In this exercise we search among 12 crystals that contain cobalt for one whose longitudinal speed of sound is 5.58 km/s within 0.04 km/s. Each candidate is calculated in turn with EAM in LAMMPS.

The mean nearest-neighbour distance of every candidate is already known from earlier calculations, and the values are collected in the following table.

```
candidate     structure  mean nearest-neighbour distance (Å)
FeCo2Pd            C2/m                                2.505
TiCoPtMo          F-43m                                2.692
Co4NiCu              Cm                                2.496
Co3Ag2             R-3m                                2.568
Fe3CoNi5Pd3        Pmm2                                2.548
FeCoNi             Imm2                                2.497
FeCo7              Pmm2                                2.502
FeCo3Pt2           P3m1                                2.528
Fe6CoPt            R-3m                                2.447
CoPdPt             P3m1                                2.613
CoPd3        Cu3Au type                                2.703
Co3Pd              Imm2                                2.536
```

For crystals that contain cobalt, earlier results indicate that mean nearest-neighbour distance and longitudinal speed of sound mostly run against each other. A larger mean nearest-neighbour distance tends to mean a smaller value of longitudinal speed of sound, and we let this steer the search. We start with TiCoPtMo, for which the calculation gives 4.48 km/s. Since the result is too low, we choose Fe6CoPt, whose mean nearest-neighbour distance of 2.447 Å is smaller. The calculation gives 5.56 km/s. This crystal is therefore the one we were looking for.